## Tuning the change in volume per atom of ZrTiS4 (P-3m1) by pressure

This search concerned the pressure needed for ZrTiS4 (P-3m1) to reach a change in volume per atom of -2.711 %, within 0.200 %. The change in volume per atom was calculated with r2SCAN+D3(BJ), using the unnamed plane-wave code. Runs could be performed only at 0.5, 1, 1.5 and 2 GPa.

At 2 GPa, the first run gave -4.780 %. At the outermost setting the value was too low. This left the settings on one side only, and of these 1 GPa was taken next. It gave -2.685 %. That value was close enough to -2.711 %, and no further runs were made. In total the search took two runs.